The aim was to find the strain along [001] under uniaxial stress at which the volume per atom of Ti3VO8 (P-4m2) reached 11.429 Å³, within 0.010 Å³. This was done with PBE calculations in VASP. Only the settings -3, -1.5, 0, +1.5 and +3 % were available for the runs.

At +1.5 %, the first run gave 11.584 Å³. The result up to this point had been too high. As stretching a crystal usually gives it more volume, -1.5 % lay on the side that should correct this, and it gave 11.435 Å³. The search was therefore finished, having reached 11.429 Å³ within the tolerance.